The question was which of these 10 crystals that contain nickel reaches a density of 5.694 g/cm³, give or take 0.200 g/cm³. I worked through them one by one with PBE in Quantum ESPRESSO.

The mean atomic mass is already known for every candidate, and I list it below.

```
candidate,structure,mean atomic mass (u)
Ni3PtSi8,P4/mmm,50
Ni2WMo2,C2/m,99
AlCoNiIr,F-43m,84
CrFe2Ni,P4mm,56
Ni2PdSn,Heusler,86
CoNi2Pd,F-43m,71
FeNi2Pt,R3m,92
NiIr3Si8,Pmmm,72
NiAg2O2,R-3m,61
Co3Ni2Ag,P-3m1,67
```

For crystals that contain nickel, previous results suggest that a higher mean atomic mass tends to mean a higher density, and I picked candidates accordingly.

1. The first crystal I calculated was FeNi2Pt, which gave 12.095 g/cm³.
2. The result exceeded the target, and a candidate with a lower mean atomic mass was chosen, Ni3PtSi8 at 50 u. This gave 5.802 g/cm³.

So this is the crystal I was looking for, and I stopped after two runs.